## Candidates from crystals that contain scandium with a required longitudinal speed of sound

This search goes through 8 crystals that contain scandium to find one with a longitudinal speed of sound of 4.0 km/s within 0.1 km/s. The calculations use MACE-MPA-0 in MACE, one crystal at a time. The table below gives the mean nearest-neighbour distance of the candidates, as obtained in earlier calculations.

```
candidate	structure	mean nearest-neighbour distance (Å)
La2ScGaO6	Fm-3m	2.13
Y2Sc2O	P4/mmm	2.55
Mg2Sc6N	Fm-3m	2.46
ScNiP	half-Heusler	2.45
ScGaO3	R32	2.01
ScAuSn	P6_3/mmc	2.87
Sc2GaInO6	P-6m2	2.06
Sc2TaNbO8	P1	1.96
```

Among crystals that contain scandium, a larger mean nearest-neighbour distance has mostly gone together with a lower longitudinal speed of sound in earlier results. The search uses this as a guide. Starting with Sc2TaNbO8, we obtain a longitudinal speed of sound of 6.6 km/s. That is above the target, so we choose ScAuSn, whose mean nearest-neighbour distance of 2.87 Å is larger. It gives 4.0 km/s. This crystal therefore meets the requirement, which completes the search.